Among 10 crystals of space group P4/mmm that contain chlorine, we looked for one with a lattice parameter a of 5.7986 Å, within 0.0300 Å. The lattice parameter a was calculated with LDA in VASP, candidate by candidate. The table below lists the known mean atomic mass of each candidate.

```
candidate,mean atomic mass (u)
Na2CaH2Cl2,22.71
Na2AlAuCl6,48.26
KLiPb2Cl6,67.31
CsLiPb2Cl6,76.70
CsPbBrCl2,98.18
Na2AlTlCl6,49.00
CsPbBr2Cl,107.07
Rb2LiBiCl6,59.96
Mg2SnPCl3,43.52
RbLiPb2Cl6,71.95
```

The choice followed earlier results for crystals of space group P4/mmm that contain chlorine. In these, the lattice parameter a was mostly larger where the mean atomic mass was higher. First came Na2AlAuCl6. Its lattice parameter a was 4.8691 Å. The result was below the target. We chose CsPbBrCl2, whose mean atomic mass was higher at 98.18 u. It gave 5.5284 Å. This was too low. We picked CsPbBr2Cl, with a higher mean atomic mass of 107.07 u. The result was 5.7993 Å. That result lay within the tolerance. This was the crystal looked for, found after three runs.